Calculations with PBE in GPAW are used to find the pressure at which Ba2HgB2O6 (R-3m) has a lattice parameter c of 17.190 Å, to within 0.060 Å. No settings other than 0, 2.5, 5 and 7.5 GPa were considered in the runs.

The first calculation, at 0 GPa, results in 18.375 Å. So far the value is too high. 2.5 GPa is tried next, since pressure usually shortens the lattice parameters. It gives 17.941 Å.

A linear estimate from the last two runs places the target at about 6.8 GPa, so the nearest available setting, 7.5 GPa, is used. It gives 17.232 Å. With this, the tolerance is satisfied. In total, three runs were made.